Here the aim is to adjust the biaxial strain in the (110) plane until the band gap of ZrHfSi2O8 (I-4m2) comes within 0.008 eV of 4.617 eV. Each run is a calculation with PBE in GPAW. It should be kept in mind that runs are possible at -1, -0.5, 0, +0.5 and +1 % and at no other settings.

A first calculation is made at 0 %. The result is 4.676 eV. So far the result is too high. To find out which direction lowers it, we try +1 % and obtain 4.595 eV. A linear estimate from the last two runs places the target near +0.73 %. The closest setting we can use is +0.5 %, and there the result is 4.637 eV. The results for +0.5 % and +1 % bracket the target of 4.617 eV, and there is no setting between them. Neither result lies within the tolerance. The best we can report is +0.5 %, which gives 4.637 eV, together with a linear estimate of about +0.74 % for the setting that would meet the target.

The table below lists all the runs described above, in the order in which they were carried out.

```json
[
  {"strain (%)": 0, "band gap (eV)": 4.676},
  {"strain (%)": 1, "band gap (eV)": 4.595},
  {"strain (%)": 0.5, "band gap (eV)": 4.637}
]
```